**Setting the volume per atom of KZnF3 (cubic perovskite) by adjusting the strain along [001] under uniaxial stress**

The volume per atom of KZnF3 (cubic perovskite) should come to 13.16 Å³, within 0.01 Å³. Runs with r2SCAN in GPAW 26.7.0 search for the strain along [001] under uniaxial stress that gives it. We can run at -2.25, -1.5, -0.75 and 0 % only.

The search starts at 0 %, which gives 13.25 Å³. Because stretching a crystal usually gives it more volume, a value that is too high points to -0.75 % as the next setting. It gives 13.20 Å³. From the last two runs, a straight line points to about -1.35 %. Running at the nearest setting, -1.5 %, gives 13.16 Å³. The result is within tolerance, which ends the search after three runs.